The biaxial strain in the (001) plane at which the density of SiGe2Sn3N8 (Pm) reaches 5.38 g/cm³, within 0.01 g/cm³, is determined from PET-OMat-S calculations performed with UPET 0.3.1. No settings other than -2, -1, 0, +1 and +2 % were available for the calculations.

The first run, at 0 %, gives 5.26 g/cm³. The current value was too low. Given that stretching a crystal usually lowers its density, a run at -1 % was carried out, and 5.32 g/cm³ was found. From a straight line through the two most recent results, the target is expected at about -2.0 %. At -2 %, the nearest available setting, 5.38 g/cm³ is obtained. This result is within the tolerance, so the search was concluded.